There are 9 crystals of space group Amm2 to choose from, and the aim is an effective hole mass of 0.706 mₑ, within 0.020 mₑ. Each candidate's effective hole mass is computed separately at the PBE level in VASP. Before these calculations, the structures were relaxed using PBEsol. The minimum direct gap of every candidate is already known from previous calculations. The values are as follows.

```
candidate  minimum direct gap (eV)
CaZr2PbO6                     3.39
NaAgCl2                       2.19
SrTi2PbO6                     1.70
MgZnCd2O4                     0.46
NbGe2SbO6                     1.80
NbSn2SbO6                     1.31
MgZn2CdO4                     0.76
Na5LiS6                       1.72
BaSrHf2O6                     3.08
```

For crystals of space group Amm2, previous results indicate that the effective hole mass tends to be larger when the minimum direct gap is larger. This tendency informs which candidate is tried.

1. The first candidate is MgZnCd2O4, whose effective hole mass comes out at 0.307 mₑ.
2. The next candidate, SrTi2PbO6, has a larger minimum direct gap, namely 1.70 eV, since the last result was too low. Its value is 0.642 mₑ.
3. On a linear estimate from the last two results, the target corresponds to a minimum direct gap of roughly 1.94 eV. The closest remaining candidate is NbGe2SbO6, at 1.80 eV, which yields 0.686 mₑ.

This crystal therefore meets the requirement, and the search is complete.